**Screening crystals that contain phosphorus for a chosen Debye temperature**

This search covers 12 crystals that contain phosphorus. The target is a Debye temperature of 289 K, within 9 K, and each candidate gets its own PBE run in VASP 6.6.1. For all candidates, the mean atomic mass is known in advance:

| candidate | mean atomic mass (u) |
|---|---|
| InP (zinc blende) | 73 |
| Ga3BiP2 (I-4m2) | 80 |
| Al4SbP3 (P-43m) | 40 |
| Sr2PH (P4/mmm) | 52 |
| Al4GaAs2P3 (Imm2) | 42 |
| Ca6AsPCl6 (P4/mmm) | 40 |
| Al2AsP (P-4m2) | 40 |
| BaCa2AsP (P4mm) | 65 |
| Al3InP2N2 (Pm) | 36 |
| InP (wurtzite) | 73 |
| Al2In2SbAsP2 (Pmm2) | 68 |
| In2SbP (P3m1) | 96 |

Earlier results show a trend for crystals that contain phosphorus. A higher mean atomic mass usually comes with a lower Debye temperature. We choose candidates with this in mind.

First candidate: Al4GaAs2P3, with 442 K. This is too high, so we pick a crystal with a higher mean atomic mass: InP (wurtzite), at 73 u. It gives 290 K. This is the crystal we wanted. We stop here.